Calculations with Tersoff in LAMMPS 22 Jul 2025 were used to find the biaxial strain in the (001) plane that brought the volume per atom of SiGe (Iba2) to 20.121 Å³, within 0.040 Å³. Settings available for the runs: 0, +1.2, +2.4 and +3.6 %. Nothing in between could be run.

First run at 0 %: 19.600 Å³. Since the value was too low and stretching a crystal usually gives it more volume, the setting was moved to +1.2 %. That run gave 19.866 Å³. A straight line through the last two runs reached the target at about +2.4 %. The nearest available setting was +2.4 %, which gave 20.132 Å³. The result lay within the tolerance, so the search stopped there.